Strain along [0001] under uniaxial stress required for a given volume per atom of MgZn3O4 (P3m1)

At which strain along [0001] under uniaxial stress does the volume per atom of MgZn3O4 (P3m1) come to 12.35 Å³, within 0.01 Å³? Calculations with PBE, performed in VASP, are used to answer this. Calculations are available only at the following settings: -3, -2, -1 and 0 %.

The starting point is -2 %. The result there is 12.25 Å³. The value so far is too low. Since stretching a crystal usually gives it more volume, the next run uses -1 %, which gives 12.30 Å³.

The linear estimate based on the last two runs is approximately 0.0 %. The closest setting that can be used is 0 %, and it yields 12.35 Å³. This satisfies the tolerance, and the search is concluded.